How strain along [100] under uniaxial stress controls the volume per atom of AlGa2As2P (I-4m2)

The task: find the strain along [100] under uniaxial stress at which the volume per atom of AlGa2As2P (I-4m2) comes to 21.39 Å³, within 0.01 Å³. The runs use PET-OMAD-S+D3(BJ) in UPET. Only a limited set of settings is available. It consists of -0.75, 0, +0.75 and +1.5 %.

First try: 0 %. This gives 21.25 Å³.

Our value is too low. Because stretching a crystal usually gives it more volume, the search moves toward +0.75 %. That run gives 21.32 Å³.

A straight line through the last two runs reaches the target near +1.50 %. The closest available setting is +1.5 %. It gives 21.39 Å³.

The result matches 21.39 Å³ within the tolerance. We stop here.